**A search of crystals that contain nickel for a prescribed density of states near the Fermi level**

Among 9 crystals that contain nickel, one is sought whose density of states near the Fermi level equals 1.797 states/eV per atom to within 0.030 states/eV per atom. Candidates are calculated in turn with PBE, using SIESTA 5.4.2.

For each of the candidates, the mean nearest-neighbour distance is already known from previous calculations and is shown below.

| candidate | structure | mean nearest-neighbour distance (Å) |
|---|---|---|
| NiW | R-3m | 2.6803 |
| NiSi | NiAs type | 2.3681 |
| La2NiPdSi4 | Amm2 | 2.5775 |
| Co2NiSi3 | P-3m1 | 2.4071 |
| CrFeNiPt | P4mm | 2.5476 |
| NiPt | WC type | 2.6399 |
| FeNiPdRh | Pmmm | 2.6215 |
| NiCu3 | Fm-3m | 2.4752 |
| NiPdSi4 | R-3m | 2.3975 |

The choice follows a trend seen in earlier results for crystals that contain nickel, in which a larger mean nearest-neighbour distance mostly goes with a higher density of states near the Fermi level.

1. The search begins with Co2NiSi3. Its density of states near the Fermi level is calculated to be 0.491 states/eV per atom.
2. A larger mean nearest-neighbour distance is called for, as the last value was too low. For NiPt, with a mean nearest-neighbour distance of 2.6399 Å, the calculation gives 1.779 states/eV per atom.

This value agrees with the target of 1.797 states/eV per atom within the tolerance, so this crystal is the one sought.